We want the thickness of a film with (110) faces at which the minimum direct gap of InAs (zinc blende) comes to 0.68 eV, give or take 0.03 eV. Calculations with PW91 in SIESTA 5.4.2 should tell us. Before these calculations, the structures were relaxed with a different method, PBE. Keep in mind that the calculations can only be done at 6.5, 10.9, 15.3 and 19.6 Å.

Our first run is at 6.5 Å. It comes out at 0.94 eV.
Run one was already at the end of the range, and the value was too high. That leaves one direction to go, so the next run used 10.9 Å. Result: 0.66 eV.
That is inside the tolerance, so the search stops here after two runs.